Using r2SCAN in VASP 6.6.1, we calculate the density of states near the Fermi level of 14 crystals that contain tungsten one at a time until one lies within 0.02 states/eV per atom of 0.46 states/eV per atom.

Previous calculations provide the mean nearest-neighbour distance of each candidate. The table lists them.

```
candidate	structure	mean nearest-neighbour distance (Å)
Pt2W3Si4	C2/m	2.58
W5Mo	C2/m	2.74
HfWC2	Pmm2	2.22
ZrTiWC2	R3m	2.17
AlW	P3m1	2.76
Hf2WMoN4	C2/m	2.22
CoNi2W2Si4	P3m1	2.34
Nb2W3	I4/mmm	2.77
TiAl2W	I4/mmm	2.74
W4MoC5	Cm	2.20
WMo3N4	P-3m1	2.16
CoPd2W2Si4	P3m1	2.39
TaWN2	P4/mmm	2.19
HfW	Cmmm	2.85
```

Within crystals that contain tungsten, earlier results show that the density of states near the Fermi level is mostly higher when the mean nearest-neighbour distance is larger. Candidates are chosen with this in mind.

The search begins with AlW, which gives 0.58 states/eV per atom.

Since the value is above the target, the next choice is Pt2W3Si4, whose mean nearest-neighbour distance is smaller at 2.58 Å. The result is 0.45 states/eV per atom.

The result for Pt2W3Si4 is 0.45 states/eV per atom. This meets the target, and the search is complete.